We determine the biaxial strain in the (10-10) plane at which the strain normal to the plane of GaInSbAs (P3m1) reaches −1.294 % to within 0.100 %, using LDA calculations in GPAW. Runs are available exclusively at -1.6, -0.8, +0.8 and +1.6 %, and no intermediate settings were examined.

A first run is performed at −1.6 % and gives 1.392 %. The present value is too high. Because a crystal that is stretched in a plane usually gets thinner across it, the appropriate next setting is −0.8 %, and this yields 0.686 %. A linear estimate based on the last two runs places the target near +1.44 %. The closest setting available is +1.6 %, which yields −1.310 %. As this matches −1.294 % within the tolerance, the procedure is complete after three runs.